For W4Se7S (Pm), we want the biaxial strain in the (001) plane at which its effective hole mass equals 0.902 mₑ within 0.009 mₑ. Runs with GFN1-xTB in tblite settle this. Only the settings -1, -0.5, 0, +0.5 and +1 % were available for the calculations.

Starting with +0.5 %, we get 0.755 mₑ.

Since the value is too low and one run leaves the direction open, we add a run at -0.5 %, giving 0.840 mₑ.

A straight line through the last two runs reaches the target at about -1.23 %. The nearest available setting is -1 %, which gives 0.901 mₑ.

The result is within the tolerance, so the search is complete after three runs in total.